The question is at which biaxial strain in the (0001) plane the density of Ti3CN2 (P-3m1) reaches 5.092 g/cm³, within 0.009 g/cm³. Calculations with MACE-MPA-0 in MACE are used to answer it. Calculations are available only at -0.8, 0, +0.8 and +1.6 %.

The first setting tried is 0 %. It gives 5.210 g/cm³. Because stretching a crystal usually lowers its density, the search can respond to a value that is too high in a definite way. It continues with +0.8 %. That run gives 5.153 g/cm³. A linear estimate based on the two most recent runs gives about +1.66 %. The nearest setting available is +1.6 %, and the result there is 5.096 g/cm³. This lies within the tolerance of the target, and the search ends.